PtSnSe2S2 (P3m1): choosing the share of Se replaced by Te to obtain a given density

At what share of Se replaced by Te does the density of PtSnSe2S2 (P3m1) come to 7.18 g/cm³, within a tolerance of 0.03 g/cm³? This is settled by calculations at the PBE+D3(BJ) level in VASP 6.6.1. Calculations are, however, available only at 0, 37.5, 50, 87.5 and 100 %, so the answer must be drawn from these settings alone.

At 50 %, the calculation yields 7.28 g/cm³. The value exceeds the target. Since one run alone does not reveal the direction of change, a further calculation is performed at 100 %, yielding 7.64 g/cm³.

Drawing a straight line through the two most recent results, one expects the target at roughly 36 %. At 37.5 %, the nearest available setting, the value is 7.20 g/cm³. This falls within the tolerance, and the search concludes after three runs.

The table that follows sets out all of these runs in the sequence in which they were performed.

<table>
<tr><th>share replaced (%)</th><th>density (g/cm³)</th></tr>
<tr><td>50</td><td>7.28</td></tr>
<tr><td>100</td><td>7.64</td></tr>
<tr><td>37.5</td><td>7.20</td></tr>
</table>